# Finding the biaxial strain in its plane that gives WMoTe2S2 (single layer) a wanted band gap

For WMoTe2S2 (single layer), we look for the biaxial strain in its plane that brings the band gap to 1.010 eV, within 0.020 eV. Each setting is calculated with LDA, using Quantum ESPRESSO 7.5. These values rest on structures relaxed earlier with r2SCAN. The calculations are limited to 0, +1, +2 and +3 %, and no other settings are possible.

At 0 % the result is 1.226 eV.

Next run: +2 %, which gives 1.002 eV. It was chosen because the first run used a setting at one end of the range and gave too high a value, so all remaining candidates lie on one side.

Since this lies within the tolerance, the setting is accepted and the search ends.

For exactly 1.010 eV, interpolation between the runs suggests a setting of about +1.93 %.